Setting the band gap of TaNbO5 (Pm) by biaxial strain in the (010) plane

The band gap of TaNbO5 (Pm) depends on the biaxial strain in the (010) plane. Target: 1.519 eV, tolerance 0.020 eV. Each run is an LDA calculation in SIESTA. Before these calculations, the structures were relaxed with PBE. The calculations cover -1, 0, +1 and +2 %. No other settings are available.

The first run is at 0 %. It gives 1.564 eV.

The value is above target. To find the direction, we run at +1 %. Result: 1.766 eV.

The result moved away from the target. Next run is on the opposite side: −1 %. It gives 1.510 eV.

The result is close enough to 1.519 eV. The search ends here, after three runs.